We search for the strain along [1-100] under uniaxial stress that sets the mean nearest-neighbour distance of Cs3Bi2Br9 (P-3m1) to 3.0252 Å within 0.0006 Å. Each run uses PBEsol in VASP 6.6.1. Calculations are available only at 0, +1.5, +3 and +4.5 %.

Our first run uses 0 % and returns 3.0343 Å.

Starting from the end of the range gives a value that exceeds the target. All remaining settings lie on one side. The next choice is +3 %, giving 3.0249 Å.

This is within the tolerance, so no further run is needed.